## Al3Ni2 (P-3m1): finding the pressure that gives the wanted Drude plasma energy

This search looks for the pressure giving Al3Ni2 (P-3m1) a Drude plasma energy of 5.48 eV, with a tolerance of 0.01 eV. Each run is an r2SCAN calculation in the unnamed plane-wave code. Worth bearing in mind that runs are limited to 0, 2, 4 and 6 GPa.

At 0 GPa the calculation returns 5.38 eV.

As the opening run used the end-most setting and the result was too low, the search can only go one way from here. 2 GPa gave 5.41 eV.

On a straight line through the last two results, the target would lie at about 6.7 GPa. The nearest setting to hand is 6 GPa. It gives 5.48 eV.

Inside the tolerance, so no further runs are needed. Three runs in all.